The target is a maximum zone-centre phonon frequency without LO shift of 841 cm⁻¹, with a tolerance of 30 cm⁻¹. There are 14 crystals of space group Pm to choose from. Each maximum zone-centre phonon frequency without LO shift comes from a PET-OMat-S+D3(BJ) calculation in UPET. For reference, the table gives the mean nearest-neighbour distance of all candidates. The numbers are from earlier calculations.

```json
[
  {"candidate": "YAlGa2N4", "mean nearest-neighbour distance (Å)": 1.948},
  {"candidate": "Mg3Cd3Te4S2", "mean nearest-neighbour distance (Å)": 2.632},
  {"candidate": "SiGeSnN4", "mean nearest-neighbour distance (Å)": 1.832},
  {"candidate": "NbBiSe2S2", "mean nearest-neighbour distance (Å)": 2.534},
  {"candidate": "HfSn3Se5S3", "mean nearest-neighbour distance (Å)": 2.626},
  {"candidate": "Zn4TeSe2S", "mean nearest-neighbour distance (Å)": 2.417},
  {"candidate": "Zn3HgSeS3", "mean nearest-neighbour distance (Å)": 2.381},
  {"candidate": "Ta3B3N8", "mean nearest-neighbour distance (Å)": 1.695},
  {"candidate": "Mg3HgSe4", "mean nearest-neighbour distance (Å)": 2.574},
  {"candidate": "Zn3HgSe4", "mean nearest-neighbour distance (Å)": 2.475},
  {"candidate": "NbVO5", "mean nearest-neighbour distance (Å)": 1.846},
  {"candidate": "WMoSe2S2", "mean nearest-neighbour distance (Å)": 2.443},
  {"candidate": "HgPb3SeS3", "mean nearest-neighbour distance (Å)": 2.730},
  {"candidate": "Hf5GeN8", "mean nearest-neighbour distance (Å)": 1.999}
]
```

For crystals of space group Pm, earlier data link mean nearest-neighbour distance and maximum zone-centre phonon frequency without LO shift in opposite directions. A larger mean nearest-neighbour distance mostly comes with a lower maximum zone-centre phonon frequency without LO shift. The search follows this link.

Candidate one is Zn3HgSeS3. Its calculated maximum zone-centre phonon frequency without LO shift is 315 cm⁻¹. The value falls short of the target. The search moves to a smaller mean nearest-neighbour distance. SiGeSnN4 has 1.832 Å and gives 941 cm⁻¹. A linear estimate from the last two results points to a mean nearest-neighbour distance near 1.920 Å. The closest remaining candidate is YAlGa2N4 (1.948 Å). Its result is 717 cm⁻¹. The last two results, joined by a straight line, suggest a mean nearest-neighbour distance of about 1.884 Å. NbVO5 is nearest among those left, at 1.846 Å. It gives 823 cm⁻¹. This matches the target of 841 cm⁻¹ within the tolerance. The search ends with this crystal.